Which of 16 crystals of space group Pmmm that contain copper has a volume per atom of 12.6 Å³, within 0.2 Å³? To answer this, the volume per atom is calculated candidate by candidate at the r2SCAN level using the unnamed plane-wave code. Each candidate is listed below together with its mean atomic mass, which is known beforehand.

| candidate | mean atomic mass (u) |
|---|---|
| CuAgPdSn | 99.1 |
| Ni5Cu4Pd3Sn4 | 83.9 |
| Ba2YCu3O7 | 51.2 |
| CuPd2Sn | 98.8 |
| NiCu3 | 62.3 |
| CuAgAuSn | 121.8 |
| ZnAlCuSb2 | 79.9 |
| CuAgRu2 | 93.4 |
| NiCuPdSn | 86.8 |
| Al6Cu5Ir | 56.0 |
| AlCu3 | 54.4 |
| NiCu2Pd3Sn2 | 92.8 |
| AlCuPd2 | 75.8 |
| TiAl2NiCu4 | 51.8 |
| NiCuPd4Sn2 | 98.2 |
| Al6Cu5Rh | 48.5 |

The choice of candidates is guided by the observation, from earlier results for crystals of space group Pmmm that contain copper, that a higher mean atomic mass tends to coincide with a larger volume per atom.

We begin with NiCuPd4Sn2, for which the volume per atom is 15.1 Å³.

The result is above the target, so AlCuPd2, with a lower mean atomic mass of 75.8 u, is calculated next and gives 13.7 Å³.

A linear estimate from the last two results suggests that the target corresponds to a mean atomic mass near 58.2 u. The nearest remaining candidate is Al6Cu5Ir, with 56.0 u, which yields 13.0 Å³.

With the value too high, a lower mean atomic mass is sought, and TiAl2NiCu4 (51.8 u) is selected. It returns 12.7 Å³.

This crystal therefore meets the criterion of 12.6 Å³, and the search concludes after four runs.